Of 10 crystals that contain nitrogen, I want the one whose lattice thermal conductivity at 300 K is 9.4 W/(m K), within 0.4 W/(m K). Calculations with PET-OMAD-S in UPET 0.3.1 are done for one candidate at a time.

Each candidate's mean atomic mass is already available and appears in the table below.

```
candidate  structure  mean atomic mass (u)
Al2GaN3       P4/nmm                    28
YSc2InN4        R-3m                    44
Sc3InN4         R-3m                    38
Sc2AlN3        P-3m1                    26
NaPN2          I-42d                    20
MgGeN2          R-3m                    31
Al2GaInN4        I-4                    37
Sc3GaN4         R-3m                    33
Sc3AlN4         R-3m                    27
YScN2           Pmmn                    40
```

Earlier results for crystals that contain nitrogen show that those with a higher mean atomic mass mostly have a lower lattice thermal conductivity at 300 K. This guides the choice of the next candidate.

Sc3AlN4 is calculated first and gives 19.2 W/(m K).

That is too high, so the next candidate should have a higher mean atomic mass: Sc3GaN4, with 33 u. It gives 9.9 W/(m K).

Above target. The next choice is Al2GaInN4, with a higher mean atomic mass of 37 u, giving 50.1 W/(m K).

The result for Al2GaInN4 goes against the guide, so mean atomic mass cannot be the only factor. The search continues from here. Since the value is too high, a higher mean atomic mass is needed. YSc2InN4 has 44 u and gives 9.4 W/(m K).

That matches the target of 9.4 W/(m K), and the search stops after four runs.